# Finding the strain along [1-100] under uniaxial stress at which MgZnO2 (R-3m) reaches a wanted mean nearest-neighbour distance

For MgZnO2 (R-3m), we ask which strain along [1-100] under uniaxial stress gives a mean nearest-neighbour distance of 2.0862 Å, with a tolerance of 0.0020 Å, and answer it with rigid-ion Morse runs in LAMMPS. Runs can be performed at -2.4, -1.6, -0.8 and 0 %, but not at any intermediate setting.

At 0 %, the first result is 2.0968 Å. So far the value is too high. We know that stretching a crystal usually moves its atoms apart, so the search continues with -1.6 % and obtains 2.0757 Å. A linear estimate from the last two results points to about -0.80 %, so we run at -0.8 % and obtain 2.0860 Å. This is within the tolerance, so the search ends here after three runs.